Target for this series: a density of 5.8 g/cm³ for LiTaO3 (R3c), within 0.1 g/cm³, by adjusting the share of Ta replaced by Nb. Calculations are done with MACE-MPA-0 in MACE. No settings other than 0, 25, 50 and 75 % could be computed in this series.

Starting at 0 %, the calculation yielded 7.2 g/cm³.

Because the first run was made at the extreme setting and its result was too high, the search can proceed in one direction only. The run at 50 % followed and gave 5.8 g/cm³.

This result falls within the accepted tolerance around the target of 5.8 g/cm³. No further setting was tested.